For GaInS2 (P-6m2), we want to find the pressure at which the density comes to 4.66 g/cm³, within 0.01 g/cm³. We answer this with calculations using LDA in SIESTA. We cannot choose any setting we like here. The only ones we can run are 0, 0.5, 1, 1.5 and 2 GPa.

The search starts at 1.5 GPa, where the result is 4.71 g/cm³. Let us use what we know from physics. The current value is too high, and pressure raises the density. That points us toward 0.5 GPa, and the calculation gives 4.61 g/cm³. If we draw a straight line through the last two results, it meets the target at roughly 1.00 GPa. We take the closest available setting, 1 GPa, and get 4.66 g/cm³. This is within the tolerance, so we stop. In total the search needed three runs.